For SiGe (zinc blende), the thickness of a hydrogen-capped film with (110) faces is sought at which the minimum direct gap comes to 2.3 eV (within 0.1 eV). Calculations with HSE06 in VASP were used for this. Geometries were taken from a previous relaxation with PBE. It should be kept in mind that calculations are possible at 4, 5.9, 7.9 and 9.9 Å and at no other settings.

The first run, at 7.9 Å, gives 2.0 eV. Too low a value is obtained. To find the direction, a further run was made at 4 Å, with a result of 3.0 eV.

The target is bracketed by 4 Å and 7.9 Å. At 5.9 Å, which lies between them, 2.3 eV is obtained. The target of 2.3 eV is thus met within tolerance, and the search stops here.